The Fermi velocity of crystals of three elements and the search for a target value

The question is which of 12 crystals of three elements reaches a Fermi velocity of 3.77 ×10⁵ m/s, with a tolerance of 0.10 ×10⁵ m/s. PBE calculations in GPAW 26.7.0 test one candidate at a time.

Earlier calculations supply the mean nearest-neighbour distance for all candidates, which are listed here.

| candidate | structure | mean nearest-neighbour distance (Å) |
|---|---|---|
| TaVP2 | Imm2 | 2.448 |
| LuFeC2 | Amm2 | 1.820 |
| YCoC2 | Amm2 | 1.834 |
| FeCoNi2 | F-43m | 2.446 |
| HfWSi2 | P4/mmm | 2.682 |
| ZrWC | P3m1 | 2.195 |
| ZrTaGe2 | Pmmm | 2.713 |
| VMoN2 | P-6m2 | 2.112 |
| MnGaNi2 | Heusler | 2.516 |
| NiCu2Ag | P4mm | 2.548 |
| ZnSnTe2 | R-3m | 2.981 |
| TaMoN | R3m | 2.156 |

Among crystals of three elements, a larger mean nearest-neighbour distance mostly goes with a higher Fermi velocity, according to earlier results. The choice of candidate follows this. First up is YCoC2, with a result of 2.31 ×10⁵ m/s. The value falls short, so the next candidate has a larger mean nearest-neighbour distance: TaMoN (2.156 Å), giving 3.84 ×10⁵ m/s. This crystal meets the target within the tolerance, which ends the search.